**A crystal with a chosen band gap among crystals that contain sulfur**

The question is which of 11 crystals that contain sulfur has a band gap of 1.915 eV, to within 0.100 eV. We answer it with HSE06@PBE calculations in GPAW, one candidate at a time. Before these calculations, the crystal structures are relaxed with PBE.

The table collects the mean atomic mass of the candidates, which we know before starting.

| candidate | structure | mean atomic mass (u) |
|---|---|---|
| Cd6Te5S | Cm | 112 |
| HfSO5 | Pnma | 42 |
| Cd2SeS | R3m | 84 |
| Li4GeS2O2 | Cmcm | 22 |
| RbNa2S3 | Amm2 | 38 |
| Rb2S3 | Cmc2_1 | 53 |
| Li4ZrS3O | Cmc2_1 | 26 |
| Li4SO | P4/mmm | 13 |
| Zn4CdTe2Se2S | Cm | 82 |
| ZnS | NiAs type | 49 |
| HfS2 | P2_1/c | 81 |

Earlier results for crystals that contain sulfur show that those with a higher mean atomic mass mostly have a smaller band gap, and this trend guides the choice among the candidates. A first calculation for Cd6Te5S gives 1.104 eV. Being below the target, this points to a crystal with a lower mean atomic mass, and Cd2SeS, at 84 u, yields 1.418 eV. To bring the value up, we select HfS2, whose mean atomic mass of 81 u is lower, and obtain 1.854 eV. This crystal therefore matches the target of 1.915 eV, and the search stops after three runs.